# Which biaxial strain in the (111) plane gives AgCl (rock salt) the minimum direct gap I wanted

At what biaxial strain in the (111) plane does AgCl (rock salt) reach a minimum direct gap of 2.891 eV, within 0.006 eV? I worked it out with PBE+D3(BJ) calculations in CP2K. I can only run the calculations at 0, +0.8, +1.6 and +2.4 %, so the answer has to come from one of those settings.

At 0 % the first calculation gives 3.020 eV. With the first run placed at one end of the range of settings and its result too high, all remaining candidates lie on a single side. Among them, +0.8 % comes next, and it gives 2.972 eV. A straight line through the last two runs reaches the target at about +2.15 %. The nearest setting I can use is +2.4 %, which gives 2.891 eV. That falls inside the tolerance, and the search took three runs in total.